## Matching a target volume per atom among crystals of two elements

This search looked for a crystal among 10 crystals of two elements whose volume per atom came to 28.6 Å³ within 0.9 Å³, calculating each candidate in turn with vdW-DF2 in VASP 6.6.1. The candidates and their known values of mean atomic mass were as follows.

```
candidate,structure,mean atomic mass (u)
NiO,rock salt,37.35
CdS,wurtzite,72.23
SnO2,rutile,50.24
BaS,rock salt,84.70
BAs,zinc blende,42.87
BaO2,I4/mmm,56.44
BeTe,zinc blende,68.31
HfO2,rutile,70.16
SrCd,CsCl type,100.02
SnS2,CdI2 type,60.94
```

Since earlier results for crystals of two elements had mostly paired a higher mean atomic mass with a larger volume per atom, this relation was used to pick the next candidate. The first candidate was SnO2, with a volume per atom of 13.2 Å³. Since the value was below the target, the search moved to a higher mean atomic mass with BaS, at 84.70 u, which gave 35.3 Å³. The linear estimate from the last two results pointed to a mean atomic mass of about 74.25 u, and CdS, whose mean atomic mass was 72.23 u, came closest of the remaining crystals. It gave 28.1 Å³. This crystal was the one sought, and no further candidates were examined.